We search 9 crystals of three elements for a volume per atom of 26.06 Å³, with a tolerance of 0.60 Å³, calculating one candidate at a time with MACE-MPA-0 in MACE. Each candidate is listed below together with its mean atomic mass, which is known in advance.

\begin{tabular}{lrr}
\hline
candidate & structure & mean atomic mass (u) \\
\hline
Si6Ge5Sn & P3m1 & 54 \\
HfVMn2 & Heusler & 85 \\
ZrSiO & P4/nmm & 45 \\
CaMnO3 & Pnma & 29 \\
Sc2GeSe4 & I-4m2 & 68 \\
Mg2TeSe & I-42d & 64 \\
LuAlO3 & cubic perovskite & 50 \\
In2AuSb2 & Aea2 & 134 \\
MgAs2O6 & C2/m & 30 \\
\hline
\end{tabular}

In earlier results for crystals of three elements, crystals with a higher mean atomic mass have usually had a larger volume per atom. The search makes use of this trend. The first candidate is HfVMn2, whose volume per atom comes out at 13.69 Å³. Too low. A higher mean atomic mass should help, so In2AuSb2 is next, with a mean atomic mass of 134 u. It gives 26.21 Å³. This is the crystal we were looking for, so the search stops here.